At what share of Sc replaced by Al does the transverse speed of sound of ScN (rock salt) reach 6.13 km/s, within 0.06 km/s? Calculations with PET-OMAD-S in UPET are used to answer this. Calculations are available only at 0, 25, 50, 75 and 100 %.

The search begins at 25 %, with a result of 6.25 km/s. This is too high, and one run does not show in which direction to go, so a second run is made at 75 %. It gives 6.91 km/s. Reversing the direction, the next run at 0 % gives 6.11 km/s. With this result inside the tolerance, the search is complete after three runs. An exact value of 6.13 km/s corresponds, by interpolation between the runs, to about 3.6 %.